**Determination of the biaxial strain in the (001) plane at which La2ScInO6 (P2_1/c) attains a target effective hole mass**

To locate the biaxial strain in the (001) plane giving an effective hole mass of 1.24 mₑ (within 0.01 mₑ) for La2ScInO6 (P2_1/c), a series of vdW-DF-C09 calculations was run in SIESTA 5.4.2. The geometries used here were taken from earlier relaxations with PBEsol. The grid of settings comprised -2.4, -1.2, 0, +1.2 and +2.4 % only.

The initial setting was 0 %, giving 1.19 mₑ. A second run was needed to determine the direction, because the value was too low. At +1.2 % it gave 1.25 mₑ.

This was within the tolerance, and the search ended. Interpolation between the runs placed exactly 1.24 mₑ at about +1.00 %.